To find which of 10 crystals of space group P3m1 that contain arsenic has a lattice parameter a of 3.96 Å, within 0.01 Å, we run LDA calculations in the unnamed plane-wave code on one candidate at a time. The mean atomic mass of every candidate is already known:

| candidate | mean atomic mass (u) |
|---|---|
| AlGa2As3 | 65.2 |
| Al3AsP2 | 36.3 |
| Ga2AsP | 61.3 |
| In2AsP | 83.9 |
| Al2InAs3 | 65.6 |
| Al2AsP | 40.0 |
| GaInAs2 | 83.6 |
| GaAlAs2 | 61.6 |
| Ga3AsP2 | 57.7 |
| Al3As2P | 43.6 |

Earlier results show a rule for crystals of space group P3m1 that contain arsenic: if the mean atomic mass is higher, the lattice parameter a is mostly larger too. The choice follows this rule. Candidate one is Al3AsP2, and its lattice parameter a is 3.89 Å. This lies below the target. A crystal with a higher mean atomic mass comes next, namely Al3As2P (43.6 u), and the result is 3.93 Å. The result is below the target, so we move to a higher mean atomic mass. The crystal Ga3AsP2, at 57.7 u, gives 3.86 Å. The rule of thumb fails for Ga3AsP2: its result moved away from the target. The mean atomic mass is not the whole story, so we go on. Since the value is too low, the next candidate has a higher mean atomic mass: Al2InAs3 with 65.6 u, giving 4.07 Å. Draw a straight line through the last two results: it reaches the target at a mean atomic mass of about 61.5 u. Among those left, GaAlAs2 with 61.6 u is nearest. Its result is 3.96 Å. This crystal meets the target within the tolerance, and the search ends after five runs.